I tried to determine the share of Se replaced by S at which Mg5TeSe4 (I4/m) reaches a density of 3.2 g/cm³, allowing a deviation of 0.1 g/cm³. All runs were done with r2SCAN in VASP 6.6.1. I could only run the calculations at 0, 25, 50, 75 and 100 %.

I began with a run at 0 %, which gave 4.3 g/cm³. The starting setting was already at the limit of the range, and the value was too high, so only one direction was left to search. The run with 50 % gave 3.8 g/cm³. That step was in the right direction, though not large enough, so I kept going to 100 %. There I got 3.2 g/cm³. Because this result is within the tolerance of the target, I did not need any further runs.